Matching a target maximum atomic spin moment across crystals of space group Amm2

The goal is a maximum atomic spin moment of 1.80 μB, within 0.10 μB, among 11 crystals of space group Amm2. We calculate candidates one by one with PBE in the unnamed plane-wave code. We start from the density of states near the Fermi level of each candidate, which earlier calculations provide. These values appear in the table below.

| candidate | DOS within 0.2 eV of the Fermi level (states/eV per atom) |
|---|---|
| TiAl2CoPt2 | 0.74 |
| ZrTiFe2H2 | 0.77 |
| Co9Pd | 0.87 |
| Be3CuO4 | 0.31 |
| Fe4CoNi | 0.92 |
| VWO5 | 0.32 |
| Fe3CoNiPd | 0.87 |
| Co9Ag | 0.80 |
| TiFe2SnH2 | 0.59 |
| VFeB2 | 0.55 |
| TiCrMo2B4 | 0.54 |

Earlier results for crystals of space group Amm2 suggest a rule of thumb. If the density of states near the Fermi level is higher, the maximum atomic spin moment is mostly larger as well, and this steers the search.

The first candidate is TiCrMo2B4, and its maximum atomic spin moment comes out as 0.39 μB. The result is too low. Next comes Fe3CoNiPd, whose density of states near the Fermi level is higher at 0.87 states/eV per atom, and it yields 2.85 μB. Fitting a straight line to the last two results gives about 0.73 states/eV per atom for the density of states near the Fermi level. The closest candidate left is TiAl2CoPt2 (0.74 states/eV per atom), which yields 0.12 μB. From the last two points, a straight line gave about 0.82 states/eV per atom for the density of states near the Fermi level at the target. Co9Ag, with 0.80 states/eV per atom, was nearest among those left and gave 1.76 μB. This crystal matches the target of 1.80 μB, and the search ends.